The target is a bulk modulus of 74 GPa, within 5 GPa, among 10 crystals that contain silicon. We evaluate the candidates singly with PET-MAD-S 1.6 in UPET.

Earlier calculations give the volume per atom of each candidate, as the table lists.

```
candidate	volume per atom (Å³)
Si14GeSn (P-42m)	21.1
ZrSiO (P4/nmm)	13.3
NbInSi2O8 (I-4m2)	10.6
Si5GeP8 (Cc)	20.9
Si5Sn (P2_1/m)	22.3
TiSi (Pnma)	14.8
SiPbC2 (I-42d)	13.9
Mo2Si3C5 (Imm2)	11.3
Si7SnC8 (P3m1)	11.1
TaIrSi2 (Pmn2_1)	14.3
```

Earlier work on crystals that contain silicon shows the bulk modulus mostly falling as the volume per atom rises, so candidates with a larger volume per atom are expected to have a lower bulk modulus.

1. For TaIrSi2, the first candidate, we obtain a bulk modulus of 213 GPa.
2. Since the value lies above the target, we choose a larger volume per atom and calculate Si5Sn (22.3 Å³), which gives 77 GPa.

This crystal is the one the search looks for, so it ends here.